## Finding the biaxial strain in the (001) plane at which Sc4InN5 (I4/m) has a desired minimum direct gap

The aim was to find the biaxial strain in the (001) plane at which Sc4InN5 (I4/m) attained a minimum direct gap of 1.45 eV within 0.01 eV. Calculations were performed with optB88-vdW in CP2K 2026.2. The geometries were taken from an earlier relaxation with r2SCAN. Only the settings -1.5, -0.75, 0, +0.75 and +1.5 % were available for the calculations.

The first run, at 0 %, gave 1.49 eV. The value so far was too high, so a second calculation was performed at +1.5 % to determine the direction. This gave 1.57 eV. A straight line through the last two runs reached the target at about −0.75 %. The nearest available setting, −0.75 %, gave 1.45 eV. The search concluded at −0.75 %, where the result of 1.45 eV met the target, after three runs.